Candidates from 14 crystals of space group Cm are calculated one by one with MACE-MPA-0 in MACE 0.3.16 until one has a volume per atom of 12.88 Å³ within 0.70 Å³.

The table gives the known mean atomic mass of each candidate.

<table>
<tr><th>candidate</th><th>mean atomic mass (u)</th></tr>
<tr><td>Al2Ga4Sb2AsP3</td><td>62</td></tr>
<tr><td>VW3MoC4N</td><td>76</td></tr>
<tr><td>AlIn5As2P4</td><td>73</td></tr>
<tr><td>HfIn4Si2GeO14</td><td>45</td></tr>
<tr><td>AlIn2As3</td><td>80</td></tr>
<tr><td>Al8In2SbAs4P5</td><td>51</td></tr>
<tr><td>Al2In3As3N2</td><td>65</td></tr>
<tr><td>ScTa2InO8</td><td>54</td></tr>
<tr><td>AlGaInP3</td><td>51</td></tr>
<tr><td>Ge2Sn2TeSe3</td><td>93</td></tr>
<tr><td>GaIn5AsN5</td><td>66</td></tr>
<tr><td>ZrHfInTlO6</td><td>68</td></tr>
<tr><td>GeSnO3</td><td>48</td></tr>
<tr><td>AlB5N6</td><td>14</td></tr>
</table>

Since earlier results for crystals of space group Cm show that a higher mean atomic mass mostly goes with a larger volume per atom, the choice follows this trend.

The search begins with Al2Ga4Sb2AsP3, with a volume per atom of 24.11 Å³.

The value exceeds the target, so HfIn4Si2GeO14, with a lower mean atomic mass of 45 u, comes next and gives 13.46 Å³.

This is the crystal sought, and the search ends.